Search over 9 crystals of space group P6_3mc for a mean nearest-neighbour distance of 2.2420 Å, within 0.0200 Å. Method: MACE-MPA-0. Program: MACE. One candidate per run.

The mean atomic mass of each candidate is already known:

| candidate | mean atomic mass (u) |
|---|---|
| ZnTe | 96.49 |
| SiGeO4 | 27.45 |
| TiSnO4 | 38.43 |
| Ca2SiO4 | 24.61 |
| SiGe6O8 | 39.46 |
| Li2Fe3TeO8 | 31.21 |
| MgZn2O3 | 33.84 |
| ZrTiMoC | 61.76 |
| Na6MgO4 | 20.57 |

Among crystals of space group P6_3mc, those with a higher mean atomic mass mostly have a larger mean nearest-neighbour distance. The search uses this.

SiGeO4 is calculated first. It gives 1.6359 Å.

That is too low. So the next candidate has a higher mean atomic mass: ZrTiMoC, with 61.76 u. It gives 2.3326 Å.

That is too high. So the next candidate has a lower mean atomic mass: SiGe6O8, with 39.46 u. It gives 1.8368 Å.

Status: no match. Expected mean atomic mass range: 39.46 u to 61.76 u, from the results so far and the search rule. Untried candidates in this range: none. Closest result: ZrTiMoC, with 2.3326 Å.